Which of the crystals of four elements has the wanted mean nearest-neighbour distance

This entry looks for a mean nearest-neighbour distance of 2.999 Å, to within 0.030 Å, among 11 crystals of four elements, calculating one candidate at a time with PET-OMat-S in UPET.

Candidates and their known mean atomic mass:

| candidate | structure | mean atomic mass (u) |
|---|---|---|
| ScAgSeS | Cc | 66 |
| LiInAuSn | F-43m | 109 |
| ScCrInC | P-6m2 | 56 |
| LiLaSnP2 | Pmmm | 65 |
| Al7Ni2Cu3Ru2 | P4mm | 50 |
| Zn2BeTeS2 | Imm2 | 55 |
| ScAl4Ga3N8 | R-3m | 30 |
| NiPd3Si3Ge | Pm | 67 |
| CsYCr2O6 | P4/mmm | 42 |
| CaY2TeSe3 | Pm | 83 |
| TiTaMo2Si4 | Pmm2 | 67 |

Earlier results for crystals of four elements show that those with a higher mean atomic mass mostly have a larger mean nearest-neighbour distance. This guides the choice among the candidates.

For TiTaMo2Si4, the first candidate, the calculated mean nearest-neighbour distance is 2.566 Å. The result lies below the target, so the search moves to a higher mean atomic mass. LiInAuSn, at 109 u, gives 3.014 Å. This is the crystal we were looking for, so the search stops here.